At which biaxial strain in the (001) plane does the volume per atom of SiGeO4 (Cmmm) reach 9.054 Å³, within 0.010 Å³? This question is answered by calculations with rigid-ion Morse in LAMMPS. The setup permits calculations at -0.8, 0, +0.8 and +1.6 %, and no other values can be chosen.

The first run, at 0 %, gives 8.868 Å³. Because the current value is too low and stretching a crystal usually gives it more volume, the setting is moved accordingly. The run at +0.8 % gives 8.959 Å³. The last two runs suggest, by a linear estimate, a setting of about +1.64 %. The closest one available is +1.6 %, and it yields 9.054 Å³. This result lies within the tolerance of the target, and the search ends here.